## Mean nearest-neighbour distance of KCl (rock salt) as a function of share of Cl replaced by I

We search for the share of Cl replaced by I that brings the mean nearest-neighbour distance of KCl (rock salt) to 3.34 Å within 0.02 Å, using r2SCAN in the unnamed plane-wave code. The setup permits calculations at 0, 25, 50, 75 and 100 % and at no other settings.

At 25 %, the first run yields 3.28 Å. Too low. Since one point does not fix the direction, a second run at 75 % follows and yields 3.47 Å.

The linear estimate from the last two runs puts the target near 41 %. We run the closest setting, 50 %, and get 3.38 Å. No setting meets the tolerance. The target of 3.34 Å lies between the results for the neighbouring settings 25 % and 50 %, but neither result comes close enough. The nearer one is 50 %, with 3.38 Å, and a straight line between the two results reaches the target at about 40 %.